Target: a c-axis thermal expansion coefficient at 300 K of 5.18 ×10⁻⁶/K for MgSiO3 (R-3), within 0.10 ×10⁻⁶/K. The pressure is varied, and each run is calculated with PET-OMAD-S in UPET. Calculations are available only at 0, 3, 6 and 9 GPa.

We start at 6 GPa and obtain 5.91 ×10⁻⁶/K. This is too high, and one run does not show which way to go. A second run at 9 GPa gives 5.14 ×10⁻⁶/K. This is within tolerance of the target, 5.18 ×10⁻⁶/K, and the search ends after two runs.